Target maximum zone-centre phonon frequency without LO shift: candidates among crystals that contain bismuth

Among 14 crystals that contain bismuth, we look for a maximum zone-centre phonon frequency without LO shift of 342 cm⁻¹ within 20 cm⁻¹, calculating one candidate after another with LDA in VASP.

The table lists the volume per atom for each candidate, taken from earlier calculations.

| candidate | structure | volume per atom (Å³) |
|---|---|---|
| Cs2RbBiF6 | Fm-3m | 21.85 |
| SnPbBi2O6 | R3 | 15.08 |
| Al2BiAs | R3m | 26.62 |
| BaSn2Bi2 | P-3m1 | 34.81 |
| BiPS4 | I-4 | 22.64 |
| Li2BiCl5 | I4/m | 22.66 |
| PbBi | R-3m | 32.20 |
| BaMg2Bi2 | P-3m1 | 32.51 |
| Cs2InBiF6 | Fm-3m | 21.03 |
| GeBiSbTe4 | I-4m2 | 31.17 |
| BaBiClO2 | Cmcm | 20.73 |
| In4BiSb3 | P-43m | 34.49 |
| LaAl2BiO6 | R32 | 10.51 |
| NaBiF4 | R-3m | 14.06 |

For crystals that contain bismuth, earlier results link a larger volume per atom to a lower maximum zone-centre phonon frequency without LO shift in most cases. Candidates are picked with this in mind. Starting with Cs2RbBiF6, we obtain 491 cm⁻¹. To bring the value down, the next candidate has a larger volume per atom. This is Al2BiAs at 26.62 Å³, giving 352 cm⁻¹. That meets the target of 342 cm⁻¹ within the tolerance. The search ends here, after two runs.